Here, 11 crystals of space group C2 are candidates for a band gap of 3.1 eV, with a tolerance of 0.1 eV. Their band gaps are calculated singly with PBEsol, run in VASP, until one fits.

Each candidate's mean atomic mass is known from the outset and appears in the table below.

```
candidate,mean atomic mass (u)
AlIn3As2N2,69
Al2Ag2S3O,48
Cs2GePbO4,76
Mg3Zn3Al4N8,27
Si6GeSnO16,26
WC3O8,29
LuYSc2Ta4O16,56
AlGaIn4Sb2As4,92
Li6HS2Cl,14
Zr2HfTiS2O6,47
Ta3Si2Ge4,99
```

The choice of candidates is guided by a trend seen in earlier results for crystals of space group C2, in which a higher mean atomic mass is mostly accompanied by a smaller band gap. For AlIn3As2N2, the first crystal examined, the result is 0.0 eV. With the value below the target, Li6HS2Cl is chosen for its lower mean atomic mass of 14 u. Its result is 3.1 eV. This crystal fulfils the requirement, and no further candidates need to be examined.